We calculate the Debye temperature of 11 crystals of space group Fd-3m one after the other with MACE-MPA-0 in MACE 0.3.16, until a value lies within 20 K of 740 K. The mean atomic mass of each candidate, known beforehand, is listed here.

```
candidate  mean atomic mass (u)
RbOs2Se6                 104.42
Hf3N4                     84.50
Cd2Sb2O7                  52.76
Co3Te4                    98.17
Cd2Bi2O7                  68.62
Sc2Ti2O7                  27.06
TiNbN2                    42.20
Lu2Si2O7                  47.10
CdNiO2                    50.78
Cd2As2O7                  44.24
KFe2S6                    38.13
```

Within crystals of space group Fd-3m, earlier results link a higher mean atomic mass to a lower Debye temperature in most cases. Candidates are chosen with this in mind. The first candidate is Co3Te4, with a Debye temperature of 285 K. Since the value is below the target, the next candidate has a lower mean atomic mass: KFe2S6 at 38.13 u, giving 202 K. Contrary to the rule of thumb, KFe2S6 lies further from the target than the previous candidate. The mean atomic mass evidently does not decide the outcome alone, and the search goes on. To bring the value up, Sc2Ti2O7 is chosen for its lower mean atomic mass of 27.06 u. It yields 726 K. This crystal meets the target of 740 K, and the search stops here.